# Which of the crystals of space group I-42d has the wanted maximum zone-centre phonon frequency without LO shift

This search looks among 13 crystals of space group I-42d for one with a maximum zone-centre phonon frequency without LO shift of 228.4 cm⁻¹, within 9.0 cm⁻¹. Candidates are calculated one by one with LDA in SIESTA. The table below shows the volume per atom for each candidate. The values come from earlier calculations.

```
candidate	volume per atom (Å³)
AgGaS2	20.646
GaAgSe2	23.897
GePbAs2	25.000
TlCuSe2	25.071
LiAlS2	19.074
InCuSe2	23.963
GaAgTe2	29.168
InCuTe2	29.309
MgSiN2	10.432
NaAlTe2	31.497
ScCuSe2	23.190
CdGeP2	21.750
MgSiAs2	23.009
```

We choose candidates using a trend in earlier results for crystals of space group I-42d. In these, the maximum zone-centre phonon frequency without LO shift is mostly lower when the volume per atom is larger. For CdGeP2, the first candidate, the calculated maximum zone-centre phonon frequency without LO shift is 385.5 cm⁻¹. This is too high, so the next candidate has a larger volume per atom: TlCuSe2, with 25.071 Å³. It gives 226.4 cm⁻¹. This crystal is the one we looked for. The search ends here.